# Which of the crystals that contain nitrogen has the wanted minimum direct gap

Search among 14 crystals that contain nitrogen for one with a minimum direct gap of 3.4 eV, with a tolerance of 0.2 eV. The minimum direct gap of each candidate is calculated in turn, with HSE06@PBE in GPAW. Relaxation of the structures was done separately, with PBEsol, ahead of these runs.

Already available for every candidate is the mean atomic mass, listed here.

```
candidate          mean atomic mass (u)
Y2Ga3InN6 (P31m)                     49
Mg4ZrSi2SnN8 (P1)                    30
BaSrIN (R3m)                         91
Si2GeN4 (R3m)                        26
Ta3N5 (Cmcm)                         77
Al4P3N (P-43m)                       27
Y3AlIn4N8 (C222)                     54
Ga3B3AsN5 (Cm)                       32
YAlInN3 (Imm2)                       45
BN (zinc blende)                     12
MgZnSi2N4 (P2_1)                     25
ZrSi5N8 (R-3m)                       25
NaCSN (Pbcm)                         20
B2PN (I-42d)                         17
```

Previous data on crystals that contain nitrogen link a higher mean atomic mass to a smaller minimum direct gap in most cases, and that steers which candidate comes next.

First candidate: Y3AlIn4N8, with a minimum direct gap of 1.8 eV. Below target, so the next pick is YAlInN3, whose mean atomic mass, 45 u, is lower. Result: 2.5 eV. The two most recent results, joined by a straight line, point to a mean atomic mass of roughly 33 u. Ga3B3AsN5, with 32 u, is the nearest remaining candidate, and its calculation gave 1.5 eV. The result for Ga3B3AsN5 moved away from the target, against the rule of thumb, so mean atomic mass is not all that counts. The search goes on. With the value too low, BN comes next for its lower mean atomic mass of 12 u, and it gives 10.6 eV. The linear estimate from the last two results is a mean atomic mass of about 28 u. Of the crystals left, Al4P3N, at 27 u, is nearest, and it gives 1.4 eV. With the value too low, B2PN comes next for its lower mean atomic mass of 17 u, and it gives 3.3 eV. This is the crystal we were looking for, so the search stops here.